# Screening silver-doped crystals for a chosen change in volume per atom

I searched 17 silver-doped crystals for one with a change in volume per atom of -1.187 %, allowing 0.100 % either way. The change in volume per atom of each candidate came from a separate PBEsol calculation in VASP 6.6.1.

Previous calculations provide the distance to the site's neighbours of all candidates, as follows:

```
candidate	crystal structure	defect	mean distance to neighbours (Å)
CuAuSn2	R3	Ag-doped, cell of 24 atoms	2.774
ZnSnN2	R3m	Ag-doped, cell of 28 atoms	2.232
Al3NiPtRh	Amm2	Ag-doped, cell of 24 atoms	2.666
Pb2TeSe	R-3m	Ag-doped, cell of 28 atoms	2.947
CdSnP2	R3m	Ag-doped, cell of 28 atoms	2.414
Li2ZnPd4Sn	R-3m	Ag-doped, cell of 32 atoms	2.714
FeNiB2	Amm2	Ag-doped, cell of 24 atoms	2.260
KMgF3	cubic perovskite	Ag-doped, cell of 35 atoms	2.795
PdTe	NiAs type	Ag-doped, cell of 32 atoms	2.851
In	bcc	Ag-doped, cell of 32 atoms	3.030
BaLaCuBO5	P4bm	Ag-doped, cell of 36 atoms	2.081
MgTe	I4/mmm	Ag-doped, +1.5% biaxial strain in the (001) plane, cell of 32 atoms	2.980
MgZnCd4S6	P3m1	Ag-doped, cell of 48 atoms	2.469
BaCu2As2	I4/mmm	Ag-doped, cell of 25 atoms	2.614
CuP2	P2_1/c	Ag-doped, cell of 24 atoms	2.493
Al6Ni3PtRu2	P4/mmm	Ag-doped, cell of 48 atoms	2.770
Mg3ZnS4	Pm-3m	Ag-doped, cell of 32 atoms	2.666
```

Among silver-doped crystals, a larger distance to the site's neighbours has mostly gone with a smaller change in volume per atom in earlier results. I used that to guide the choice.

Starting with Ag-doped PdTe, the calculated change in volume per atom is 0.916 %. The result is above the target. I therefore moved to a crystal with a larger distance to the site's neighbours, namely Ag-doped In (3.030 Å), which gives -1.238 %. This is close enough to the target of -1.187 %, so the search ends here, after two runs.